At which biaxial strain in the (0001) plane does the strain normal to the plane of Mg2TiGeO6 (R3) come to -0.471 %, within 0.100 %? I settle this with MACE-MPA-0 calculations in MACE 0.3.16. The protocol allows runs at -1.6, -0.8, +0.8 and +1.6 % and at no other settings.

I start at +1.6 %. The result is -0.926 %. So far the value is too low. It is known that a crystal that is stretched in a plane usually gets thinner across it. I therefore choose -0.8 % as the next setting and obtain 0.497 %. From a straight line through the last two results, I expect the target near +0.83 %. At +0.8 %, the nearest setting I can use, the result is -0.474 %. This is within the tolerance, so I stop here.